The aim is to find the biaxial strain in the (110) plane at which the maximum zone-centre phonon frequency without LO shift of TiO2 (Fd-3m) reaches 1004.1 cm⁻¹, within 1.0 cm⁻¹. Calculations with PBEsol in VASP 6.6.1 are used to answer this. Runs can be performed at -2.25, -1.5, -0.75 and 0 %, and at no settings in between.

The first run, at -2.25 %, gives 1011.0 cm⁻¹.

The opening run sat at one end of the available settings, and the value it produced was too high. The remaining candidates all lie on one side, so -1.5 % comes next. Its result is 1004.1 cm⁻¹.

The value is close enough to the target, and the search ends after two runs.